Which of 11 films with (100) faces has an ionisation energy of 5.653 eV, within 0.060 eV? We calculate the ionisation energy with revPBE in GPAW 26.7.0, one candidate at a time. Before these calculations, the crystal structures had been relaxed with a different method, PBE. From earlier calculations, we already know the band gap of each candidate. They are listed here.

| candidate | crystal structure | film | band gap (eV) |
|---|---|---|---|
| MgSiO3(100) | C2/m | 18.8 Å | 4.5 |
| Si4GeSn(100) | Imm2 | 8.1 Å, H-capped | 1.0 |
| Al2GaAs3(100) | – | 8 Å, As at the surface | 1.2 |
| Al4GaAs2P3(100) | Imm2 | 5.9 Å | 0.4 |
| SnPb4Te4Se(100) | Imm2 | 4.6 Å | 1.1 |
| MgSiN2(100) | Pna2_1 | 13.3 Å | 2.3 |
| Li3AgBrCl3(100) | I4mm | 12.9 Å | 2.7 |
| Ga4SbAsP2(100) | – | 8 Å, Sb at the surface | 1.5 |
| Mg3ZnO4(100) | I4/mmm | 10.7 Å | 2.4 |
| YClO(100) | P4/nmm | 9.8 Å | 4.3 |
| HfO2(100) | P4_2/nmc | 5.4 Å | 2.6 |

Earlier results tell us something helpful about films with (100) faces: those with a larger band gap mostly have a higher ionisation energy. We let this guide the search.

1. Our first calculation is for Al2GaAs3(100), with a result of 5.178 eV.
2. To bring the value up toward the target, we try Ga4SbAsP2(100), with a larger band gap of 1.5 eV. The result is 5.104 eV.
3. The result for Ga4SbAsP2(100) moved away from the target, against the rule of thumb. So the band gap is not all that counts, and we go on with the search. Since the value falls short, we look for a larger band gap. MgSiN2(100) has 2.3 eV, and its result is 4.648 eV.
4. With MgSiN2(100), the search moved away from the target despite the rule of thumb. The band gap does not decide everything, and we continue. Since the value falls short, we look for a larger band gap. YClO(100) has 4.3 eV, and its result is 5.829 eV.
5. We are above the target, so we go to Li3AgBrCl3(100), whose band gap of 2.7 eV is smaller. This gives 5.662 eV.

This lies within the tolerance, so the search ends with this crystal.